**Selecting from films that contain selenium by ionisation energy**

We seek a crystal among 8 films that contain selenium with an ionisation energy of 6.53 eV, within 0.05 eV. The ionisation energy is computed for one candidate at a time. The calculations use HSE06 in VASP 6.6.1. The crystal structures were relaxed beforehand with LDA. From earlier calculations we have the following band gaps.

```
candidate,crystal structure,film,band gap (eV)
SiSe2O6(010),P2_1/c,6.5 Å,3.799
BeSe(110),zinc blende,9.0 Å,3.013
Sc2GeTe2Se2(100),Imm2,5.6 Å,1.112
Pb5SeS4(100),I4/mmm,4.2 Å,2.333
Zn5Se2S3(11-20),R3m,7.6 Å,3.582
ZnSe(110),zinc blende,11.8 Å,3.015
ScIn3Te2Se2(100),–,"8 Å, Se at the surface",1.217
Cd3Te2Se(11-20),P3m1,8.9 Å,2.274
```

For films that contain selenium, band gaps and ionisation energies mostly rise together in earlier results. So a larger band gap points to a higher ionisation energy. The choice follows this rule.

1. The first candidate is Pb5SeS4(100). Its ionisation energy comes out as 5.19 eV.
2. This is too low. So a crystal with a larger band gap comes next. That is SiSe2O6(010), with a band gap of 3.799 eV. It gives 7.86 eV.
3. The last two results define a straight line. It reaches the target at a band gap of roughly 3.069 eV. The nearest candidate left is ZnSe(110), at 3.015 eV, which gives 6.24 eV.
4. The value falls short of the target. We pick a larger band gap. Zn5Se2S3(11-20) has 3.582 eV and yields 6.54 eV.

That is the crystal we wanted. The search took four runs.